At which biaxial strain in the (110) plane does the extinction coefficient at 193 nm of CdGeP2 (I-42d) reach 2.239, within 0.004? Calculations with HLE17 in VASP 6.6.1 can answer this. These calculations start from structures that were already relaxed with HSE06. Runs were possible at a fixed set of settings only. These were 0, +0.8, +1.6 and +2.4 %.

We start at +1.6 %. The result is 2.265.

That is too high. One run does not show which way to go, so we try +0.8 %. It gives 2.288.

A linear estimate puts the target at roughly +2.50 %. We try +2.4 %, the nearest setting, and get 2.238.

The value is within the tolerance. No further runs are needed.